Here we search for the strain along a shortest lattice vector under uniaxial stress that gives ZrHf2Se3S3 (single layer) a band gap of 0.63 eV, within 0.01 eV, using PBEsol in GPAW. The choice is limited to 0, +0.5, +1 and +2 %, the only settings at which runs can be made.

We start at 0 % and get 0.58 eV. The first result, taken at an end of the range, was too low. That leaves settings on one side only, so we go on with +1 %, which yields 0.67 eV. From the last two runs, a linear estimate puts the target at about +0.56 %. At +0.5 %, the nearest available setting, the result is 0.63 eV. This meets the target within the tolerance, and the search ends.